Finding a crystal with a given effective hole mass among crystals of space group R3m

Our goal is a crystal with an effective hole mass of 0.191 mₑ, allowing 0.030 mₑ either way. There are 8 crystals of space group R3m to choose from, and each calculation, done with PBE in the unnamed plane-wave code, covers one of them.

For each candidate, the minimum direct gap is known from earlier calculations and is shown in the table.

```
candidate   minimum direct gap (eV)
Al4SbAs2P                     0.719
Al2CS                         1.824
Hf4SeS7                       0.555
Li4CuAgSb2                    0.384
ZrHf2SnO8                     2.986
Al5AsP4                       2.292
Zr4SeS7                       0.386
MgAlInO4                      2.689
```

To choose the next candidate, we use a trend from earlier results for crystals of space group R3m: where the minimum direct gap is larger, the effective hole mass is mostly larger too.

We start with MgAlInO4, which gives 2.708 mₑ. Since the result exceeds the target, the next candidate has a smaller minimum direct gap. This is Li4CuAgSb2 (0.384 eV), which gives 0.104 mₑ. A straight line through the last two results puts the target at a minimum direct gap of about 0.461 eV. Of the remaining candidates, Zr4SeS7 comes nearest (0.386 eV), and it gives 0.504 mₑ. The search ends without finding a suitable crystal. By our rule and the values computed so far, the minimum direct gap should lie between 0.384 eV and 0.386 eV, yet none of the remaining candidates falls there. The closest result was for Li4CuAgSb2, which gave 0.104 mₑ.